# Finding the biaxial strain in the (0001) plane that gives Ga4Se3S (P3m1) the density we want

We run SevenNet 0.13.0 with SevenNet-l3i5+D3(BJ) on Ga4Se3S (P3m1) and change the biaxial strain in the (0001) plane until the density lands on 4.897 g/cm³, within 0.020 g/cm³. The runs are limited to -3.6, -2.4, -1.2 and 0 %, and nothing in between.

The first run, at 0 %, gives 4.772 g/cm³. Right now we are too low. Here the physics helps: stretching a crystal usually lowers its density. That points us to -1.2 %, which gives 4.860 g/cm³. We move in the right direction, just not far enough. Next comes -3.6 %, and it gives 5.036 g/cm³. We now have the target between -3.6 % and -1.2 %, so the next run is at -2.4 %. It gives 4.949 g/cm³. No setting does the job. The neighbours -2.4 % and -1.2 % bracket 4.897 g/cm³, but both miss the tolerance. Of the two, -1.2 % gets nearest, with 4.860 g/cm³. Interpolating linearly between them, we would hit 4.897 g/cm³ at about -1.7 %.